At what pressure does the lattice parameter a of HgCdSe2 (P3m1) reach 4.4020 Å, to within 0.0070 Å? Calculations with MACE-MPA-0 in MACE 0.3.16 answer the question. Any answer has to come from a short list, since runs are available at 0, 1, 2, 3 and 4 GPa and nowhere in between.

The opening run is made at 2 GPa and returns 4.3635 Å. Because pressure usually shortens the lattice parameters, a value that is too low points towards 0 GPa. Running that setting yields 4.4348 Å. Drawing a straight line through the two most recent results puts the target near 0.9 GPa. We run at 1 GPa, the closest setting on offer, and get 4.3976 Å. That lies within the tolerance, and no further runs are needed.